# Selecting a candidate by density from crystals that contain nitrogen

Question: which of 10 crystals that contain nitrogen has a density of 5.229 g/cm³, within 0.300 g/cm³? The density is calculated for one candidate at a time with PBE in GPAW 26.7.0. The mean atomic mass of every candidate is already known and is listed below.

```
candidate        mean atomic mass (u)
SiGe5N8 (I-4)                    35.9
TaFeN2 (P-6m2)                   66.2
NbWCN (R3m)                      75.7
GeSnN2 (Ima2)                    54.8
ZrTiMoN3 (Pm)                    46.2
ZrNbN2 (P-6m2)                   53.0
Al3InN4 (Cm)                     31.5
Mg2SiGeN4 (I-4)                  25.7
LiFeN (P6_3mc)                   25.6
YAl3N4 (Cm)                      28.2
```

Earlier results for crystals that contain nitrogen show that those with a higher mean atomic mass mostly have a higher density. This guides the choice of candidates. Run 1: TaFeN2, with 10.686 g/cm³. The value is above target. A lower mean atomic mass should help, so Al3InN4 (mean atomic mass 31.5 u) was run next and gives 4.384 g/cm³. From the last two results, a linear estimate calls for a mean atomic mass of roughly 36.2 u. Next is SiGe5N8, with 35.9 u, returning 5.238 g/cm³. Target of 5.229 g/cm³ met. This crystal is the one the search was after.